Finding the pressure that sets the mean nearest-neighbour distance of Sb (Pm-3m)

At which pressure does the mean nearest-neighbour distance of Sb (Pm-3m) reach 3.065 Å, within 0.003 Å? PBE calculations in GPAW 26.7.0 are used to find out. Runs are available only at 0, 1, 2 and 3 GPa.

A first calculation at 3 GPa yields 3.051 Å. The last result is too low. Given that pressure usually brings the atoms closer together, the search continues with 2 GPa. The result there is 3.067 Å. This is within the tolerance, and the search ends.